The question here is the biaxial strain in the (10-10) plane at which the in-plane stress of NbMo2N3 (P-6m2) comes to 3.591 GPa, within 0.700 GPa. It is answered by calculations with PBEsol in VASP. Calculations can be done at -1, -0.5, +0.5 and +1 % and at no other setting.

The first run, at +1 %, gives 6.996 GPa. It is known that more stretching needs more tensile stress. With the current value too high, the search continues at +0.5 %, which yields 3.506 GPa. This is within the tolerance, and the search ends.